# Matching a required formation energy within crystals of space group P3m1 that contain nitrogen

Which of 9 crystals of space group P3m1 that contain nitrogen has a formation energy of −0.611 eV/atom, within 0.030 eV/atom? Formation energy is calculated for one candidate at a time with LDA in CP2K.

Earlier calculations give the following mean nearest-neighbour distance for each candidate.

| candidate | mean nearest-neighbour distance (Å) |
|---|---|
| AlGa3AsN3 | 1.9780 |
| Sc2AlB3N6 | 1.7715 |
| In6As3P2N | 2.4660 |
| Ga4AsN3 | 2.0008 |
| Al3SbAsN | 2.2061 |
| Sc3Ga2InN6 | 2.0098 |
| In2PN | 2.2546 |
| AlGa3SbN3 | 2.0140 |
| Ga2InSbN2 | 2.1087 |

Trend used for selection, valid for crystals of space group P3m1 that contain nitrogen: a larger mean nearest-neighbour distance usually goes with a higher formation energy, according to earlier results. The first candidate is Al3SbAsN. Its formation energy is −0.314 eV/atom. Since the value is above the target, AlGa3SbN3 is chosen for its smaller mean nearest-neighbour distance (2.0140 Å). Result: −0.510 eV/atom. Linear estimate from the last two results: mean nearest-neighbour distance ≈ 1.9150 Å. Nearest remaining candidate: AlGa3AsN3 (1.9780 Å), result −0.526 eV/atom. Above target. A candidate with a smaller mean nearest-neighbour distance is taken: Sc2AlB3N6, mean nearest-neighbour distance = 1.7715 Å, giving −0.847 eV/atom. The search ended without a match. Based on the results so far and the rule that guided the search, the wanted crystal should have a mean nearest-neighbour distance between 1.7715 Å and 1.9780 Å. None of the untried candidates lies in that range. The closest result was that of AlGa3AsN3, at −0.526 eV/atom.